Picking one of the films that contain titanium by its ionisation energy

Task: which of 9 films that contain titanium has an ionisation energy of 6.337 eV, within 0.080 eV? We calculate the ionisation energy with r2SCAN in the unnamed code, one candidate at a time. The crystal structures were relaxed beforehand with another method, PBE.

For each candidate, the band gap is known from earlier work. Here are the values.

| candidate | crystal structure | film | band gap (eV) |
|---|---|---|---|
| CaTiTeO2(11-20) | P3m1 | 3.7 Å | 1.879 |
| TiWO5(100) | Pmn2_1 | 9.5 Å | 1.519 |
| MgTiO3(11-20) | R-3 | 7.6 Å | 3.152 |
| SrTiO3(100) | I4/mcm | 8.3 Å | 2.759 |
| SrCaTi2O6(100) | I-42m | 10.9 Å | 2.974 |
| TiTaO4(110) | I4_1md | 9.5 Å | 0.286 |
| TiNbO4(100) | P-42_1m | 9.5 Å | 0.260 |
| TiGe(0001) | P6_3/mmc | 7.6 Å | 0.352 |
| TiVO4(100) | Pmn2_1 | 5.8 Å | 0.263 |

For films that contain titanium, earlier results show that a larger band gap mostly goes with a higher ionisation energy. We use this to pick the next candidate.

1. We start with TiVO4(100). Its ionisation energy comes out as 5.007 eV.
2. Too low. We move to a larger band gap and choose CaTiTeO2(11-20), whose band gap is 1.879 eV. The result is 4.952 eV.
3. Against the rule of thumb, CaTiTeO2(11-20) moves us away from the target. The band gap is clearly not all that counts. The search continues. Since the value falls short of the target, MgTiO3(11-20) follows, with a larger band gap (3.152 eV) and a result of 7.138 eV.
4. The linear estimate for the band gap is about 2.686 eV. No crystal left matches it exactly. SrTiO3(100) comes closest with 2.759 eV and gives 6.364 eV.

So this crystal is the one we wanted. We stop.